Calculations with PBE+D3(BJ) in VASP are made, candidate by candidate, to find which of 15 point defects in crystals that contain molybdenum reaches a change in volume per atom of 0.8 % within 0.2 %.

Listed below is the distance to the site's neighbours of every candidate, as known from earlier calculations.

| candidate | crystal structure | defect | mean distance to neighbours (Å) |
|---|---|---|---|
| TaW2MoSe8 | P3m1 | 25% Bi | 2.922 |
| WMoTe2S2 | P3m1 | 25% In | 3.288 |
| WMo2S6 | Cm | Fe-doped, cell of 27 atoms | 2.292 |
| Mo2TeSe3 | Pmm2 | 8.33% As | 2.537 |
| TaMoSe3S | P3m1 | 8.33% As, +1% biaxial strain in the (0001) plane | 2.613 |
| TiMoSe4 | P-6m2 | 25% As | 2.530 |
| Mo4Te2SeS5 | P3m1 | 25% Bi | 2.710 |
| ReMo3Se2S6 | Cm | 16.7% Cl | 2.723 |
| TaMoSe2S2 | P-6m2 | 11.1% Sb | 2.691 |
| WMoP2Cl2 | P3m1 | Se-doped, cell of 24 atoms | 2.520 |
| NbMoS4 | P-6m2 | N-doped, cell of 24 atoms | 2.011 |
| NbWMo2S8 | P3m1 | Bi-doped, cell of 36 atoms | 2.701 |
| WMo2SeS5 | P3m1 | V-doped, cell of 36 atoms | 2.356 |
| VMo3S8 | Imm2 | W-doped, cell of 24 atoms | 2.388 |
| WMoTeSe3 | P3m1 | Br-doped, cell of 24 atoms | 2.633 |

Among point defects in crystals that contain molybdenum, a larger distance to the site's neighbours has mostly gone with a larger change in volume per atom in earlier results. The choice of candidate is guided by this.

For ReMo3Se2S6 with 16.7% Cl, the first candidate, a change in volume per atom of 1.9 % is obtained. With the result too high, TaMoSe3S with 8.33% As is calculated next, as its distance to the site's neighbours of 2.613 Å is smaller. The value obtained is −0.6 %. A straight-line estimate through the last two results gives a distance to the site's neighbours of about 2.675 Å. The nearest remaining candidate, TaMoSe2S2 with 11.1% Sb at 2.691 Å, yields 0.8 %. The target of 0.8 % is met, so this is the crystal that was looked for.